Matching a wanted Young's modulus within a set of crystals that contain germanium

The task is to find, among 11 crystals that contain germanium, a crystal with a Young's modulus of 65 GPa, within 9 GPa. We calculate the Young's modulus for one candidate after another, with SevenNet-l3i5 in SevenNet 0.13.0.

The table below summarizes the formation energy of each candidate, taken from earlier calculations.

```
candidate    structure  formation energy (eV/atom)
HfGeO4            Cmmm                      -2.515
ZrHf3Ni7Ge6       R-3m                      -0.662
SiGeSn2O8         Immm                      -1.782
Si7Ge4PbC4        P3m1                       0.387
ScNbSiGe        Pmc2_1                      -0.643
Si5Ge6Sn            Cm                       0.036
TiGe2S2O4           P1                      -1.492
RuWSi3Ge          P4mm                      -0.266
Ni2Pd2SiGe         P-6                      -0.552
Mg4GeSn         P4/mmm                      -0.217
V6NiGe            Pm-3                      -0.243
```

To choose among the candidates, we use a trend seen in earlier results for crystals that contain germanium: those with a higher formation energy mostly show a lower Young's modulus. We begin with Ni2Pd2SiGe, which gives 112 GPa. That lies above the target, so we look for a higher formation energy. The choice is Si5Ge6Sn, whose formation energy is 0.036 eV/atom, and the result is 86 GPa. We are above the target, and a crystal with a higher formation energy comes next: Si7Ge4PbC4, at 0.387 eV/atom. Its result is 64 GPa. This is close enough to the target, so we have found the crystal in question.